## Reaching a target mean nearest-neighbour distance in Zn2CdSeS2 (I-4m2) through the strain along [100] under uniaxial stress

Runs with optB88-vdW in CP2K were used to locate the strain along [100] under uniaxial stress at which the mean nearest-neighbour distance of Zn2CdSeS2 (I-4m2) equals 2.4369 Å to within 0.0005 Å. The set of possible settings is fixed: -1, 0, +1 and +2 %.

A first calculation at 0 % returns 2.4337 Å. So far the value is too low. The next setting follows from the fact that stretching a crystal usually moves its atoms apart, which points to +2 %. Its result is 2.4395 Å.

A linear estimate from the last two points puts the target near +1.1 %. The closest setting that can be run is +1 %, and it gives 2.4366 Å. That is within the tolerance, so the search stops here.